We used VASP 6.6.1 with HLE17 to work out which pressure gave Se2C (P4_2/mnm) a minimum direct gap of 1.950 eV, allowing 0.040 eV either way. All the crystal structures had been relaxed beforehand with HSE06+D3, and those were the structures the calculations used. Only the settings 0, 1, 2, 3 and 4 GPa are admissible for the calculations.

Our first try was at 0 GPa, which came out at 2.778 eV.

That first run, at the outermost setting, gave a value that was too high. Nothing lay past it, so we went the other way to 1 GPa, and the result was 2.377 eV.

We drew a straight line through the last two points, which hit the target near 2.1 GPa. We ran at 2 GPa, the closest setting we had, and got 2.179 eV.

From the last two runs, a linear estimate gave about 3.2 GPa. We could not run exactly there, so we took 3 GPa and got 2.037 eV.

Joining the last two results with a straight line pointed to about 3.6 GPa for the target. The run at 4 GPa, the nearest available setting, gave 1.925 eV.

That was within the tolerance, so we stopped there.